At which pressure does the Fermi velocity of LaH2 (fluorite) reach 5.563 ×10⁵ m/s, within 0.020 ×10⁵ m/s? Calculations with LDA in VASP should answer this. Only a fixed set of settings can be run here: 0, 2.5, 5 and 10 GPa.

Run one is at 0 GPa and yields 5.109 ×10⁵ m/s. Too low on the first run, at the edge of the range. Only one direction is left to search. With 5 GPa, the result is 5.350 ×10⁵ m/s. A straight line through the last two runs reaches the target at about 9.4 GPa. The nearest available setting is 10 GPa, which gives 5.576 ×10⁵ m/s. Good enough. The search is finished.